The in-plane stress of CoNiCu (I4mm) as a function of the biaxial strain in the (100) plane

This part of the report searches for the biaxial strain in the (100) plane that gives CoNiCu (I4mm) an in-plane stress of 5.929 GPa, within 0.700 GPa, based on calculations with PET-OMat-S in UPET 0.3.1. Only the settings -2, -1, +1 and +2 % were available for the runs.

The search begins at -2 %, where the result is -6.887 GPa. Physics gives a clear hint here: more stretching needs more tensile stress. With the value too low, the next setting to try was -1 %, and it produced -3.333 GPa.

A linear estimate from the last two runs puts the target near +1.6 %, so I chose the nearest available setting, +2 %, where the result is 6.255 GPa. This meets the target of 5.929 GPa within the tolerance, which brought the search to an end.